We want to find, among 13 crystals of the WC type, one with a density of 5.35 g/cm³ give or take 0.20 g/cm³. Each candidate is calculated in turn using UPET 0.3.1 with PET-OMat-S. We already have the mean atomic mass of all candidates. Here it is:

| candidate | mean atomic mass (u) |
|---|---|
| HfC | 95.3 |
| NbP | 61.9 |
| CoP | 45.0 |
| ZrTi | 69.5 |
| ZrS | 61.6 |
| ZrTe | 109.4 |
| AgRu | 104.5 |
| LiMg | 15.6 |
| TiN | 30.9 |
| MgCd | 68.4 |
| ZrSe | 85.1 |
| TiIn | 81.3 |
| VSe | 65.0 |

Among crystals of the WC type, a higher mean atomic mass has mostly gone with a higher density in earlier results, and the search uses this to choose candidates.

For CoP, the first candidate, we get 6.17 g/cm³. Above target. Going to a lower mean atomic mass, we calculate TiN (30.9 u) and get 5.21 g/cm³. This is the crystal we were looking for, and the search ends here.